This section asks one question. What biaxial strain in the (0001) plane gives Co2Ni2RuSi10 (R3m) a volume per atom of 13.63 Å³, within 0.03 Å³? Runs with PET-OMat-S in UPET 0.3.1 settle it. Only the settings 0, +1.2, +2.4 and +3.6 % are available for runs.

A first run at 0 % gives 13.47 Å³. A value that is too low calls for a change of setting. Since stretching a crystal usually gives it more volume, the change went toward +2.4 %. This gave 13.82 Å³.

A linear estimate from the last two runs points to about +1.1 %. We run the closest setting, +1.2 %, and get 13.64 Å³. This is close enough to the target of 13.63 Å³. The search stops here.